**Tuning the density of Mo4Se7S (Cm) by varying the biaxial strain in the (100) plane**

Using PBE+D3(BJ) in VASP, we searched for the biaxial strain in the (100) plane at which Mo4Se7S (Cm) has a density of 6.636 g/cm³, within 0.010 g/cm³. Only 0, +0.8, +1.6 and +2.4 % are available as settings for the runs.

We started at 0 %. This gives 6.897 g/cm³. It is known that stretching a crystal usually lowers its density. The result so far was too high, so the next setting was +0.8 %. This gave 6.810 g/cm³. A straight line through the last two runs points to about +2.40 %. The run at +2.4 %, the nearest setting, gives 6.640 g/cm³. The search stops here, since the result matches 6.636 g/cm³ within the tolerance.